Sought: the thickness of a film with (110) faces that brings the band gap of InAgSe2 (I-42d) to 0.96 eV, within 0.05 eV. Each run uses WC in PySCF. Before these calculations, all structures had been relaxed with r2SCAN. The available settings are 4.3, 6.4, 8.6 and 10.7 Å. No other setting can be run.

The search begins at 8.6 Å, with a result of 1.07 eV. Too high, but the direction is not yet clear from a single run. A second run at 4.3 Å gives 1.86 eV. The last step went the wrong way, so 10.7 Å, on the other side, comes next. It gives 0.94 eV. That result is within the tolerance, and the search stops after three runs.